**Screening crystals that contain selenium by bulk modulus**

Among 10 crystals that contain selenium, we seek one whose bulk modulus is 67 GPa within 1 GPa, calculating candidates one by one with LDA in VASP.

The table below lists the volume per atom of each candidate, taken from calculations carried out previously.

| candidate | structure | volume per atom (Å³) |
|---|---|---|
| Zn5TeSe4 | R3m | 22.745 |
| SrNbSeO2 | P4/mmm | 16.724 |
| K4SeS | P4/mmm | 32.860 |
| Cd2TeSe | P3m1 | 30.174 |
| ZnBeSe2 | P-4m2 | 19.019 |
| Mg4TeSe2S | Amm2 | 26.118 |
| Li2SeO3 | Cc | 10.784 |
| Cd4Te3Se | P-43m | 31.611 |
| Hg4TeSe2S | Amm2 | 28.636 |
| Pb3SeS2 | P-3m1 | 25.890 |

In earlier results for crystals that contain selenium, the volumes per atom and bulk moduli have mostly moved in opposite directions, a larger volume per atom usually meaning a lower bulk modulus. The selection follows this pattern.

1. The first candidate is Hg4TeSe2S, whose bulk modulus comes out at 55 GPa.
2. To raise the result, a candidate with a smaller volume per atom is needed, and Pb3SeS2 (25.890 Å³) is calculated next, giving 64 GPa.
3. As the result falls short of the target, the next candidate should have a smaller volume per atom. Zn5TeSe4, with 22.745 Å³, yields 67 GPa.

As the value lies within the tolerance of the target, this crystal is the one sought, found after three runs.